Selecting one of the crystals that contain iron by formation energy

Among 12 crystals that contain iron, I searched for one with a formation energy within 0.0600 eV/atom of -0.2996 eV/atom, calculating the candidates one at a time with PBEsol in Quantum ESPRESSO 7.5. The table below gives the known mean atomic mass of every candidate.

```
candidate             mean atomic mass (u)
VFeAs2 (P-3m1)                       64.16
Ba2Fe2S2OF2 (I4/mmm)                 56.05
FeCoNi2B4 (Pm)                       34.43
FePt (CsCl type)                    125.46
FeCo3Ni3Pt (C2/m)                    75.48
CdFeTeS (Pmmm)                       81.98
MnFeNi5Pt (Pmm2)                     74.92
FeCo6Ni (Pm)                         58.52
AlFeCo2 (Cmcm)                       50.17
FeNiMo4B4 (C2/m)                     54.16
BaFe2SnO6 (P4/mmm)                   46.37
Fe2Co3Ni3 (P4mm)                     58.07
```

Among crystals that contain iron, earlier results show that those with a higher mean atomic mass mostly have a higher formation energy. I used this to guide the choice.

For the first candidate, FeNiMo4B4, the formation energy is -0.5353 eV/atom. That is too low, so I turned next to a crystal with a higher mean atomic mass: VFeAs2, whose mean atomic mass is 64.16 u. It gives -0.3156 eV/atom. The candidate VFeAs2 gives -0.3156 eV/atom and meets the target of -0.2996 eV/atom, after two runs.